### Target volume per atom: a search among crystals that contain beryllium

Search over 13 crystals that contain beryllium. Target volume per atom: 20.22 Å³ within 0.50 Å³. Each candidate is a separate SevenNet-0 calculation in SevenNet. Known mean atomic mass of each candidate:

| candidate | structure | mean atomic mass (u) |
|---|---|---|
| LiBeAgS2 | I-4m2 | 38 |
| VBe12 | I4/mmm | 12 |
| Be6BiAsP2 | Fmm2 | 40 |
| BeMoO4 | I-4 | 28 |
| Zn3Be3Se2S4 | Cm | 42 |
| Be2TeSe | P-4m2 | 56 |
| Be4SO3 | Imma | 15 |
| BePdF6 | R-3 | 29 |
| CrBe12 | I4/mmm | 12 |
| CaBe3O4 | Amm2 | 16 |
| TaBe12 | I4/mmm | 22 |
| Be4Se3O | P-43m | 36 |
| Zn3BeSe4 | P3m1 | 65 |

Among crystals that contain beryllium, a higher mean atomic mass mostly goes with a larger volume per atom. This is known from earlier results. The search uses it to pick candidates.

Zn3BeSe4 is calculated first. It gives 22.15 Å³.

Too high. So the next pick has a lower mean atomic mass. Be2TeSe, with 56 u, gives 20.09 Å³.

The target was 20.22 Å³. This crystal meets it. No further candidates are needed.